We want to know at which biaxial strain in the (001) plane the minimum direct gap of ZnCdTe2 (Pmm2) reaches 2.150 eV, within 0.008 eV. We answer this with PBE0@PBE calculations in GPAW 26.7.0. Before these calculations, all structures were relaxed with a different method, PBE. Runs are available at 0, +0.5, +1 and +1.5 % and at no other settings.

The first run, at 0 %, gives 2.211 eV. With the first run at a limit of the range and its value too high, the remaining choices all lie on one side. The run at +1 % yields 2.166 eV. At +1.5 %, the available setting closest to the linear estimate of +1.36 % from the last two runs, the result is 2.124 eV. No setting reaches the target of 2.150 eV. It lies between the results for the neighbouring settings +1 % and +1.5 %, but neither is within the tolerance. The closest is +1 %, with 2.166 eV. A straight line between the two results would reach the target at about +1.19 %.